### Finding the biaxial strain in the (0001) plane that gives SiO2 (P3_221) its target volume per atom

At which biaxial strain in the (0001) plane does the volume per atom of SiO2 (P3_221) hit 12.837 Å³, within 0.020 Å³? We find out by running r2SCAN calculations in VASP 6.6.1. The settings available for runs are -1, -0.5, 0, +0.5 and +1 %, and only those.

At 0 %, the first result is 12.650 Å³. So far the result is too low. We know that stretching a crystal usually gives it more volume, so that points to +1 % as the next setting. It gives 12.879 Å³. With the target somewhere between 0 % and +1 %, we pick +0.5 % from that range. It comes out at 12.762 Å³. No setting hits the target. The target of 12.837 Å³ falls between the results for +0.5 % and +1 %, but neither lands within the tolerance. The closest is +1 %, at 12.879 Å³. A straight line between the two puts the target at roughly +0.82 %.

The table below lists every run from this memo in the order it was carried out.

| strain (%) | volume per atom (Å³) |
|---|---|
| 0 | 12.650 |
| 1 | 12.879 |
| 0.5 | 12.762 |